### Screening crystals of space group R-3 that contain oxygen for a target density

Among 12 crystals of space group R-3 that contain oxygen, which one has a density of 4.01 g/cm³? The tolerance is 0.08 g/cm³. Candidates are calculated one after another with PBE in Quantum ESPRESSO 7.5.

Each candidate's mean atomic mass is already known. The table below shows these values.

```
candidate  mean atomic mass (u)
NaSbO3                     38.5
MgCdC2O6                   25.7
La3ScO6                    55.8
LiNbO3                     29.6
La2TiSnO6                  54.0
Sc4Ti3O12                  27.1
Ba2LaTaO6                  69.1
ScAlGa2O6                  30.7
Sr2LaFeO6                  46.6
Sc4Zr3O12                  34.0
BaTiB2O6                   30.3
Sc2AlBiO6                  42.2
```

Earlier results indicate a rule for crystals of space group R-3 that contain oxygen. Those with a higher mean atomic mass mostly show a higher density. The search relies on this rule. We start with NaSbO3. The calculation gives 4.67 g/cm³. This is too high. A crystal with a lower mean atomic mass is next: LiNbO3, with 29.6 u. It gives 4.28 g/cm³. The result exceeds the target. So we choose MgCdC2O6, whose mean atomic mass is lower at 25.7 u. Its result is 3.97 g/cm³. This crystal fulfils the target of 4.01 g/cm³. The search is complete.